The biaxial strain in the (001) plane is varied for BiO2 (C2/c). The aim is a minimum direct gap of 0.97 eV, with a tolerance of 0.01 eV. VASP computes each run with PBEsol. The available settings are 0, +1, +2 and +3 %. No others can be used.

The first run is at 0 %. It gives 1.25 eV.

An extreme setting was tried first. The value there is too high. Only one direction is left open. Setting +2 % is run next. It yields 1.05 eV.

From the last two runs, a straight line gives about +2.8 %. We take +3 %, the nearest setting. It returns 0.97 eV.

The target of 0.97 eV is met within the tolerance. The search stops here.